Calculations with LDA in Quantum ESPRESSO 7.5 are run on 10 films that contain germanium, one after the other, until one has an ionisation energy of 5.17 eV within 0.10 eV. Structures were taken from an earlier relaxation with r2SCAN.

The band gap of each candidate is known from earlier calculations:

| candidate | crystal structure | film | band gap (eV) |
|---|---|---|---|
| GeSe2O6(010) | P2_1/c | 7.0 Å | 3.4 |
| Al2Ge2O7(001) | C2/c | 4.6 Å | 3.3 |
| SiGe(0001) | P-6m2 | 19.3 Å, H-capped | 0.4 |
| Si6GeC(11-20) | R3m | 3.7 Å | 0.6 |
| GeO2(110) | I-42d | 9.0 Å | 2.3 |
| ZrGeO4(001) | I4_1/a | 10.5 Å | 3.8 |
| SiGeO4(001) | P-42_1m | 11.2 Å | 1.1 |
| GeSnTeSe(11-20) | R3m | 10.5 Å | 0.5 |
| BaGeO3(001) | P2_12_12_1 | 19.3 Å | 3.3 |
| Ge2TeSe(010) | Cm | 12.1 Å | 0.7 |

Earlier results for films that contain germanium show that those with a larger band gap mostly have a higher ionisation energy. This guides the choice.

The first candidate is BaGeO3(001). Its ionisation energy comes out at 5.49 eV.

The result exceeds the target. We move to GeO2(110), with a smaller band gap of 2.3 eV, and get 8.37 eV.

Contrary to the rule of thumb, the result for GeO2(110) moved away from the target. The band gap is not the only factor here. We go on. To bring the value down, a crystal with a smaller band gap is chosen. This is SiGe(0001) (0.4 eV), which gives 4.38 eV.

From a straight line through the last two points, the target lies near a band gap of 0.8 eV. We take Ge2TeSe(010), at 0.7 eV, and get 5.11 eV.

This crystal matches the target. No further candidates are needed.